## Which of the crystals of two elements reaches the wanted quasiparticle mass enhancement

This section follows a search through 11 crystals of two elements for a quasiparticle mass enhancement of 2.040, with a tolerance of 0.040, where each candidate was calculated in turn with PBEsol+DMFT in w2dynamics 1.1.5 on the bands of Quantum ESPRESSO 7.5. The crystal structures used here had been relaxed beforehand with r2SCAN+rVV10. The DMFT results are for the paramagnetic state at 600 K.

The table below lists the maximum instantaneous d-shell moment of each candidate, as known from earlier calculations.

| candidate | max. instantaneous moment of a d shell (μB) |
|---|---|
| MoSe2 (CdI2 type) | 1.8 |
| VTe2 (P6_3/mmc) | 2.0 |
| RuSe4 (C2/m) | 1.4 |
| NiO2 (I4_1/amd) | 1.3 |
| VS2 (R-3m) | 1.8 |
| NiSe2 (P6_3/mmc) | 1.1 |
| VTe2 (CdI2 type) | 2.2 |
| MoS2 (R-3m) | 1.8 |
| NiSe2 (CdI2 type) | 1.1 |
| VSe2 (P6_3/mmc) | 1.9 |
| MoTe2 (CdI2 type) | 1.8 |

Earlier results for crystals of two elements show that those with a larger maximum instantaneous d-shell moment mostly have a larger quasiparticle mass enhancement, and this guided the choice of candidates.

1. Starting with NiSe2 (P6_3/mmc), the calculation yields 1.208.
2. The value is too low, which points to a crystal with a larger maximum instantaneous d-shell moment, and VSe2, whose maximum instantaneous d-shell moment is 1.9 μB, yields 1.637.
3. To raise the value, the search moves to a larger maximum instantaneous d-shell moment and takes VTe2 (CdI2 type) (2.2 μB), which gives 2.104.
4. Being too high, the result leads to VTe2 (P6_3/mmc), a candidate with a smaller maximum instantaneous d-shell moment of 2.0 μB. Its calculation gives 1.833.

After four runs, the search closes without finding the crystal. The rule that guided it, applied to the values obtained, calls for a maximum instantaneous d-shell moment from 2.0 μB to 2.2 μB, but no remaining candidate has a maximum instantaneous d-shell moment in that range. The closest value came from VTe2 (CdI2 type), which gave 2.104.